Selection of a crystal with a chosen formation energy from crystals that contain indium

Among 13 crystals that contain indium, one is sought whose formation energy equals −0.9206 eV/atom to within 0.1000 eV/atom. Candidates are calculated one by one with SevenNet-l3i5 in SevenNet. The volume per atom of each candidate is known from earlier calculations and is listed below.

```
candidate,structure,volume per atom (Å³)
Ga6InSb5As2,R3m,28.7
AlInO3,Cc,15.5
V6AlIn,Pm-3,14.9
GaInCu2S4,I-4,20.4
TiIn2,P4/mmm,24.6
In3P2N,P3m1,22.3
ScIn3O6,Cm,13.4
In4Si2GeSnO14,Cm,13.3
Al2Ga5InP8,I-4,21.5
ScInO3,P3m1,12.2
In4TeSeO4,Cmmm,16.7
Ti3InO6,R3,11.6
ScZn2Al2InO8,Pm,11.4
```

For crystals that contain indium, earlier results indicate that the formation energy is mostly higher where the volume per atom is larger. This serves as a guide.

For the first candidate, TiIn2, the calculated formation energy is −0.0622 eV/atom. This is too high, so a crystal with a smaller volume per atom is next: Al2Ga5InP8, with 21.5 Å³. It gives −0.4516 eV/atom. The last two results, taken on a straight line, point to a volume per atom near 17.8 Å³. The next candidate is therefore In4TeSeO4, at 16.7 Å³, which gives −0.9726 eV/atom. The target was −0.9206 eV/atom. This crystal meets it within the tolerance, so the search stops here.